**Finding the strain along [0001] under uniaxial stress that gives TiTa2NbCo8 (R3m) a chosen uniaxial stress**

The strain along [0001] under uniaxial stress is varied until the uniaxial stress of TiTa2NbCo8 (R3m) comes to -1.6 GPa, within 0.4 GPa. The runs use MACE-MPA-0 in MACE 0.3.16. Only -1.6, -0.8, +0.8 and +1.6 % are possible as settings for the runs.

The search starts at -1.6 %. The result is -3.6 GPa.

The current result is too low, and more stretching needs more tensile stress. The search therefore continues with -0.8 %, which gives -1.8 GPa. This result is close enough to the target, so no further run is needed.